# Finding the biaxial strain in the (001) plane at which InI3 (P2_1/c) reaches a given strain normal to the plane

In this example, the biaxial strain in the (001) plane is sought at which the strain normal to the plane of InI3 (P2_1/c) reaches -3.01 %, within 0.30 %. The question is answered by calculations with r2SCAN+D3(BJ) in VASP 6.6.1. It should be kept in mind that runs are possible at -3, -1.5, +1.5 and +3 % and at no other settings.

A value of -1.49 % is found in the first run, which is made at +1.5 %. A value that is too high has been obtained. As a crystal that is stretched in a plane usually gets thinner across it, the next run is made at +3 %. This run yields -2.99 %. This is within the tolerance, so the search is complete.